The question is at which biaxial strain in the (010) plane the band gap of AlGa2InO6 (Cm) reaches 2.04 eV. A tolerance of 0.02 eV is allowed. Calculations with optB88-vdW in SIESTA answer it. The structures used here come from a relaxation with PBEsol. Only the following settings can be computed: -1.5, -0.75, 0, +0.75 and +1.5 %.

The first run is at 0 %. It gives 1.96 eV. Too low. A single run cannot show the direction. The next run is at +0.75 %. It yields 1.85 eV. A linear estimate puts the target at about -0.55 %. The closest setting we can use is -0.75 %. This yields 2.04 eV. The result is close enough to 2.04 eV. No further run is needed.